A target mean nearest-neighbour distance among crystals that contain antimony

This search asks which of 10 crystals that contain antimony has a mean nearest-neighbour distance of 2.939 Å, within 0.030 Å. We calculate the mean nearest-neighbour distance with PBEsol in SIESTA, one candidate at a time. The mean atomic mass is available in advance for every candidate and appears in the table below.

```
candidate,mean atomic mass (u)
SiSb (WC type),74.9
AuSn8Sb (C222),126.8
GaInSbAs (Cm),95.3
Mg6AgSb (Amm2),46.9
K2CuSbI6 (Fm-3m),102.5
MnNiSb (I-4m2),78.5
AlGa3SbAs3 (Pm),72.8
AuSb2 (fluorite),146.8
BiSb (CsCl type),165.4
MnFeSb2O6 (R3),45.0
```

Among crystals that contain antimony, a higher mean atomic mass mostly goes with a larger mean nearest-neighbour distance, according to earlier results. The search uses this to pick candidates. First, we calculate BiSb and obtain 3.353 Å. The result exceeds the target. We pick AuSn8Sb, with a lower mean atomic mass of 126.8 u, and obtain 2.918 Å. This crystal meets the target, and the search ends.